Question: at what strain along [001] under uniaxial stress does the density of GeSn3Pb4 (P2) reach 7.105 g/cm³, within 0.004 g/cm³? I answered this with r2SCAN calculations in VASP. Only -2, -1, 0, +1 and +2 % can be run, and nothing in between.

The initial calculation at 0 % gives 7.085 g/cm³. The last value is too low, and stretching a crystal usually lowers its density. The next setting is therefore -2 %, with a result of 7.125 g/cm³.

A straight-line estimate through the last two runs gives about -1.0 %. Running the nearest setting, -1 %, yields 7.105 g/cm³. This is on target: 7.105 g/cm³ at -1 %. Total: three runs.